To find the pressure at which CaCO3 (R-3c) attains a lattice parameter a of 5.01 Å, within 0.01 Å, we performed a series of PBEsol calculations with VASP. Since runs are possible only at 0, 2.5, 5 and 7.5 GPa, the answer is restricted to these values.

The first calculation, at 7.5 GPa, gives 4.95 Å.

It is known that pressure usually shortens the lattice parameters. As the current result was too low, this pointed to 2.5 GPa as the next setting, and the run there gave 4.98 Å.

The last step moved the value in the right direction but not far enough, so we continued to 0 GPa, which gives 5.01 Å.

This is close enough to the target of 5.01 Å to fall within the tolerance, which ended the search.